# Search for a given lattice parameter a among crystals of the CsCl type that contain rhodium

The aim is to identify, among 9 crystals of the CsCl type that contain rhodium, a crystal whose lattice parameter a is 3.298 Å within 0.010 Å. Calculations with PBE in CP2K are performed on one candidate at a time. The following table lists the candidates together with their mean atomic mass, which is already known.

```
candidate  mean atomic mass (u)
YRh                        95.9
MgRh                       63.6
RhGe                       87.8
MnRh                       78.9
FeRh                       79.4
AlRh                       64.9
TiRh                       75.4
InRh                      108.9
ZrRh                       97.1
```

For crystals of the CsCl type that contain rhodium, the mean atomic mass and the lattice parameter a have been found to rise together in most cases, which informs the selection of the next candidate.

The first candidate is RhGe, and its lattice parameter a comes out at 3.092 Å. As the result is too low, ZrRh is chosen next, its mean atomic mass of 97.1 u being higher. It produces 3.304 Å. This crystal thus satisfies the condition of the search, which ends here.